**Screening crystals of space group Pmmm that contain silicon for a target Young's modulus**

Which of 9 crystals of space group Pmmm that contain silicon reaches a Young's modulus of 134 GPa, within 7 GPa? To answer this, I computed the Young's modulus of one candidate at a time with MACE-MPA-0 in MACE.

The following table gives the previously calculated mean nearest-neighbour distance for each candidate.

| candidate | mean nearest-neighbour distance (Å) |
|---|---|
| Ti3VSi4 | 2.5662 |
| Zr2SiGe | 2.7422 |
| Ti2SiGe | 2.6079 |
| Zr2HfSiO8 | 1.9859 |
| HfTiSiSnO8 | 1.9537 |
| HfSi2GeO8 | 1.8522 |
| Hf2SiGeO8 | 1.9260 |
| Co2PdRuSi8 | 2.3405 |
| Hf2TiTaSi4 | 2.6262 |

The choice of candidates was guided by earlier results for crystals of space group Pmmm that contain silicon, in which a larger mean nearest-neighbour distance was mostly accompanied by a lower Young's modulus.

I began with HfSi2GeO8 and found a Young's modulus of 344 GPa. Since the result is above the target, the next candidate was Zr2SiGe, with a larger mean nearest-neighbour distance of 2.7422 Å. This gave 119 GPa. Drawing a straight line through the two most recent points, I expect the target at a mean nearest-neighbour distance of roughly 2.6829 Å. I therefore calculated Hf2TiTaSi4, whose mean nearest-neighbour distance of 2.6262 Å is the closest left, and obtained 122 GPa. The result lies below the target, which calls for a smaller mean nearest-neighbour distance. I took Ti3VSi4, at 2.5662 Å, and its calculation gave 131 GPa. The crystal thus meets the criterion, and the search was complete after four runs.